### Selecting a crystal with a target entropy at 298 K from crystals that contain scandium

The question addressed here is which of 11 crystals that contain scandium has an entropy at 298 K of 39.2 J/(K·mol of atoms), within 0.6 J/(K·mol of atoms). The entropy at 298 K is calculated with PET-OMAD-S in UPET 0.3.1 for one candidate at a time.

The volume per atom of each candidate, known from earlier calculations, is listed in the following table.

| candidate | volume per atom (Å³) |
|---|---|
| Cs2NaScF6 (Fm-3m) | 17.0 |
| ScZn (CsCl type) | 18.0 |
| Sc3PbB (Pm-3m) | 19.8 |
| ScTi (Pmma) | 19.8 |
| YScIn2N4 (R-3m) | 12.6 |
| ScNbO4 (P2/c) | 11.5 |
| ScHfCo4Si4 (Cmmm) | 13.1 |
| Sc4Bi3Sb (Pm-3m) | 25.7 |
| CaScGeH (P-6m2) | 18.7 |
| LuMg3Sc2 (P-3m1) | 23.4 |
| Sc2NiPd (Heusler) | 16.4 |

Among crystals that contain scandium, a larger volume per atom has mostly gone together with a higher entropy at 298 K in earlier results, which provides a guide for the search. Starting with Sc2NiPd, the calculation gives an entropy at 298 K of 37.2 J/(K·mol of atoms). The result lies below the target, so the next candidate should have a larger volume per atom. This is ScZn, whose volume per atom is 18.0 Å³, and it yields 35.5 J/(K·mol of atoms). The outcome for ScZn goes against the rule of thumb, since it lies further from the target, and so the volume per atom cannot be all that matters. The search carries on. With the value too low, the next choice is Sc3PbB, which has a larger volume per atom of 19.8 Å³ and gives 29.9 J/(K·mol of atoms). With Sc3PbB, the result moves away from the target rather than towards it, indicating that the volume per atom is not the whole story. The search continues with the remaining candidates. Because the value is below the target, Sc4Bi3Sb is tried next, since its volume per atom of 25.7 Å³ is larger. It returns 39.0 J/(K·mol of atoms). With this result, the crystal in question is identified as the one that was sought, after four runs in total.